## Which biaxial strain in the (10-10) plane gives ZnCd5Se3S3 (P3m1) the volume per atom we want

Goal: find the biaxial strain in the (10-10) plane at which the volume per atom of ZnCd5Se3S3 (P3m1) is 25.365 Å³, give or take 0.020 Å³. The calculations are done with PBEsol in VASP. The available settings are -2.25, -1.5, -0.75 and 0 %, and no others can be run.

The first result, at 0 %, is 25.521 Å³. The value so far is too high. Since stretching a crystal usually gives it more volume, the next setting to try is −0.75 %, and it gives 25.355 Å³. That lands within the tolerance, so we are done after two runs. Interpolated between the runs, exactly 25.365 Å³ falls at about −0.705 %.